**Target longitudinal speed of sound in crystals that contain vanadium: a candidate search**

Which of 12 crystals that contain vanadium has a longitudinal speed of sound of 7.0 km/s, within 0.1 km/s? This was determined by calculating the longitudinal speed of sound of one candidate at a time in the unnamed code with PBEsol. The following table lists the mean atomic mass of the candidates, which is known beforehand.

| candidate | mean atomic mass (u) |
|---|---|
| V7Ru (I4/mmm) | 57 |
| NbVN2 (P3m1) | 43 |
| Ta2NbVC4 (P4/mmm) | 69 |
| Mg4VO5 (I4/m) | 23 |
| ZrTaV4 (Pmma) | 79 |
| Ta2VN3 (P-6) | 76 |
| V2CoNi2Si4 (P3m1) | 43 |
| LuYV2O8 (I-4) | 41 |
| VWC2 (P-4m2) | 65 |
| TaVC2 (P4/mmm) | 64 |
| NbVMo (I4mm) | 80 |
| Nb5VCoRh (Pmm2) | 85 |

Since earlier results for crystals that contain vanadium show that a lower longitudinal speed of sound is mostly found together with a higher mean atomic mass, the candidates were chosen accordingly. The search begins with V7Ru. Its longitudinal speed of sound comes out as 6.4 km/s. Too low a value is obtained, so the search moves to a lower mean atomic mass. NbVN2, at 43 u, gives 7.0 km/s. The search therefore stops here, since this is the crystal that was sought.